This section finds the share of In replaced by Al at which GaIn3P4 (Pm) has a lattice parameter c of 7.08 Å, within 0.02 Å. The runs use r2SCAN in the unnamed plane-wave code. Values can be obtained at 0, 33.3, 66.7 and 100 %, but not in between.

The first setting is 100 %. It gives 6.68 Å. The opening run used the extreme setting at one end. Its result was too low. So the search moves inward to 66.7 %. This gives 6.81 Å. The result moved the right way, not far enough. The search goes on to 33.3 %, which gives 6.95 Å. By a linear estimate from the last two runs, the target lies at about 2 %. The next run is at 0 %, the closest setting. It gives 7.09 Å. With 7.09 Å at 0 %, the target of 7.08 Å is reached.